Here is how I searched the 15 crystals that contain oxygen for one with a bulk modulus of 145.21 GPa, to within 5.00 GPa. Each bulk modulus was calculated separately with SevenNet-l3i5 in SevenNet.

The following table gives the volume per atom of all the candidates, as found in earlier calculations.

| candidate | structure | volume per atom (Å³) |
|---|---|---|
| ScInSiGeO7 | P1 | 12.639 |
| SnTeO4 | Cmmm | 13.703 |
| ZrHfSiGeO8 | P2 | 10.361 |
| BaYO3 | Imma | 17.379 |
| Li2Al3AgO6 | C2/m | 9.505 |
| Sc2Sn2O7 | Fd-3m | 12.143 |
| YCd4BiO4 | P4/mmm | 19.365 |
| Ba3TaRu2O9 | P4/mmm | 13.735 |
| Mg3NiSi2O8 | Pmc2_1 | 10.597 |
| MgAl4CuO8 | F-43m | 9.759 |
| TiO2 | P6_222 | 20.210 |
| Sr2ScTaO6 | Amm2 | 13.718 |
| HfSi2SnO8 | P-4 | 20.538 |
| Hf2Sn3O10 | R-3m | 11.262 |
| MgHgGeSnO6 | R3 | 11.916 |

Earlier results for crystals that contain oxygen show that those with a larger volume per atom mostly have a lower bulk modulus, and I used this to guide the choice.

The first candidate was MgAl4CuO8, with a bulk modulus of 193.55 GPa.

To bring the value down, the next candidate needed a larger volume per atom, so I took SnTeO4 (13.703 Å³), which gave 155.56 GPa.

On a straight line through the previous two points the target falls at a volume per atom of about 14.778 Å³. Taking the nearest candidate left, Ba3TaRu2O9 (13.735 Å³), gave 147.16 GPa.

That matches 145.21 GPa, so this crystal is the one the search was after.